Selection by minimum direct gap among crystals that contain magnesium

Which of 8 crystals that contain magnesium has a minimum direct gap of 2.00 eV, within 0.20 eV? The minimum direct gap is calculated with r2SCAN in the unnamed code, one candidate at a time. Values of volume per atom for the candidates, taken from earlier calculations:

```
candidate         structure  volume per atom (Å³)
NaMgF3     cubic perovskite                 11.75
Mg2OsH6               Fm-3m                  8.15
Mg2Si                 Fm-3m                 21.23
MgO               rock salt                  9.29
Mg2Ge          antifluorite                 21.51
MgS               rock salt                 17.61
MgSe              rock salt                 20.48
Mg3Sb2                P-3m1                 26.18
```

In earlier results for crystals that contain magnesium, the minimum direct gap is mostly smaller where the volume per atom is larger. Candidates are chosen accordingly.

The first candidate is MgSe, with a minimum direct gap of 3.44 eV.

Too high. Next is Mg2Ge, whose volume per atom is larger at 21.51 Å³, giving 1.67 eV.

Too low. Next is Mg2Si, whose volume per atom is smaller at 21.23 Å³, giving 2.49 eV.

Volume per atom of the wanted crystal, as inferred from the results and the search rule: between 21.23 Å³ and 21.51 Å³. No untried candidate lies in this range, so the search stops here. The closest value, 1.67 eV, belongs to Mg2Ge.